**Finding a crystal with the wanted mean nearest-neighbour distance among crystals of four elements**

Among 10 crystals of four elements, we want one whose mean nearest-neighbour distance comes to 1.888 Å, within 0.030 Å. Calculations run one candidate at a time with MACE-MPA-0+D3(BJ) in MACE.

The mean atomic mass of each candidate is known beforehand and is shown below.

| candidate | mean atomic mass (u) |
|---|---|
| Al3Ga2As3P2 (Cm) | 50.71 |
| AlGaCu2O4 (R-3m) | 35.97 |
| CaTiAl2O6 (R32) | 23.79 |
| Sb2SeSI2 (Pmn2_1) | 101.39 |
| TiSnPb2O6 (Amm2) | 67.70 |
| Ga2In2Sb3As (Cm) | 101.16 |
| Al2GaBAs4 (Pm) | 54.27 |
| La2ScAlO6 (I4/m) | 44.58 |
| LaYAl2O6 (Imm2) | 37.78 |
| SrTi2SnO6 (Fm-3m) | 39.81 |

Among crystals of four elements, a higher mean atomic mass has mostly gone with a larger mean nearest-neighbour distance in earlier results. We use that to guide the choice.

First up is Ga2In2Sb3As, with a mean nearest-neighbour distance of 2.607 Å. The value lies above the target, and LaYAl2O6, whose mean atomic mass of 37.78 u is lower, is tried next. The result is 1.988 Å. From a straight line through the last two results, the target lies at a mean atomic mass of about 27.54 u. The best match left is CaTiAl2O6, with 23.79 u, and it gives 1.891 Å. This crystal meets the requirement, which finishes the search after three runs.